Locating the biaxial strain in the (10-10) plane that sets the mean nearest-neighbour distance of SiO2 (P6_222)

We searched for the biaxial strain in the (10-10) plane at which the mean nearest-neighbour distance of SiO2 (P6_222) equals 1.6207 Å to within 0.0005 Å. All runs used PBEsol as implemented in Quantum ESPRESSO 7.5. The calculations are limited to -0.75, 0, +0.75 and +1.5 %.

The starting point was 0 %, which gave 1.6166 Å. So far the result is too low. It is known that stretching a crystal usually moves its atoms apart. The search therefore moves to +1.5 %. There the value is 1.6216 Å. Since the results at 0 % and +1.5 % bracket the target, we next ran at +0.75 %, which lies between them, and obtained 1.6190 Å. No available setting meets the tolerance. The results for +0.75 % and +1.5 %, two adjacent settings, lie on either side of 1.6207 Å. The better of these is +1.5 %, giving 1.6216 Å. Interpolating linearly between them, the target would be reached at about +1.24 %.